Using r2SCAN in the unnamed code, we search for the pressure at which the volume per atom of NiSi2 (Fm-3m) lies within 0.01 Å³ of 13.05 Å³. In this exercise the calculations can be carried out only at the settings -2, -1, 0 and 0.7 GPa, so the answer must be chosen from among these values.

Starting at −1 GPa, we find 13.13 Å³.

At this stage the value is too high. It is known that pressure lowers the volume per atom, and so the setting 0 GPa should bring the value closer to the target. The run gives 13.05 Å³. This falls within the tolerance, and with it the search ends after two runs in all.